### Search for a prescribed minimum direct gap among crystals that contain zirconium

This search identifies, among 11 crystals that contain zirconium, a crystal whose minimum direct gap equals 0.8 eV within 0.2 eV, calculating one candidate at a time (LDA, SIESTA 5.4.2). Each candidate's mean nearest-neighbour distance, taken from earlier calculations, is listed in the table.

| candidate | structure | mean nearest-neighbour distance (Å) |
|---|---|---|
| Zr2HfTiO8 | C222 | 1.990 |
| Zr5SiN8 | F-43m | 2.000 |
| ZrSiO4 | Pmma | 1.719 |
| ZrSe2 | P4_2/nmc | 2.662 |
| Zr2SiGeO8 | I-4 | 1.786 |
| ZrSi2O6 | C222 | 1.651 |
| ZrHfPb2O6 | P4/mmm | 2.210 |
| ZrO2 | C2/m | 1.994 |
| ZrSe2 | Pca2_1 | 2.627 |
| ZrHfS4 | P-3m1 | 2.524 |
| Zr2TiGeO8 | Cm | 1.886 |

Among crystals that contain zirconium, a larger mean nearest-neighbour distance has mostly gone with a smaller minimum direct gap in earlier results, and this guides the search. For ZrO2, the first candidate, the minimum direct gap is 4.6 eV. This is too high, so a crystal with a larger mean nearest-neighbour distance follows: ZrSe2 (P4_2/nmc) (2.662 Å), giving 0.5 eV. From a straight line through the last two points, the target lies at a mean nearest-neighbour distance near 2.613 Å. We calculate ZrSe2 (Pca2_1) (2.627 Å) and obtain 0.7 eV. With this result, the crystal matching 0.8 eV is found.